This section searches 13 films that contain oxygen for an electron affinity of 5.876 eV, with a tolerance of 0.200 eV. Each candidate is calculated in turn with PBEsol using Quantum ESPRESSO.

The table below lists the band gap of every candidate, taken from earlier calculations.

```
candidate	crystal structure	film	band gap (eV)
LaTaO4(001)	P2_1/c	11.5 Å	3.895
Al2O3(001)	C2/m	5.5 Å	3.043
SnO2(100)	P4_2/mnm	4.8 Å	1.810
TaNO(001)	C2/m	19.2 Å	1.673
La3YO6(010)	Cm	3.9 Å	2.859
LaInO3(100)	Pnma	5.9 Å	2.277
AlGaO3(11-20)	R3c	9.8 Å	2.293
Ge2SnO6(001)	C2/c	8.0 Å	1.071
LiBO2(010)	P2_1/c	4.4 Å	5.372
KSbO3(11-20)	R-3	10.8 Å	2.413
InGaZnO4(11-20)	R3m	8.3 Å	1.398
MnO2(001)	Pnma	7.0 Å	0.368
NiWO4(110)	P2/c	10.6 Å	0.219
```

Among films that contain oxygen, a larger band gap mostly goes with a smaller value of electron affinity, according to earlier results. The search makes use of this.

First, KSbO3(11-20) is calculated, giving an electron affinity of 4.013 eV. This result is too low, so the next candidate has a smaller band gap: Ge2SnO6(001), with 1.071 eV. It gives 5.994 eV. With this result the search for a crystal matching 5.876 eV is complete.